The target is a density of 4.452 g/cm³ for ZnS (zinc blende), with a tolerance of 0.020 g/cm³. Runs with PBEsol in Quantum ESPRESSO 7.5 are made at different values of the pressure until it is met. The accessible settings are limited to 0, 2.5, 5, 7.5 and 10 GPa.

The first setting tried is 0 GPa. It gives 4.224 g/cm³. The value so far is too low. It is known that pressure raises the density. The next run therefore uses 5 GPa, which gives 4.463 g/cm³.

This result is within the tolerance. No further run is needed. The exact target of 4.452 g/cm³ would correspond to about 4.77 GPa, by interpolation between the runs.